The target is a transverse strain of 0.345 % for SnPb4Se4S (I4mm), with a tolerance of 0.030 %. Runs with rev-vdW-DF2 in VASP 6.6.1 are made at different values of the strain along [100] under uniaxial stress until it is met. No settings other than -1, -0.5, +0.5 and +1 % can be run.

The first setting tried is -0.5 %. It gives 0.163 %. So far the value is too low. The relevant fact is that a crystal that is stretched in one direction usually shrinks across it. Accordingly, -1 % is tried next. Its result is 0.328 %. At -1 %, the value of 0.328 % lies close enough to 0.345 %. The search is complete after two runs.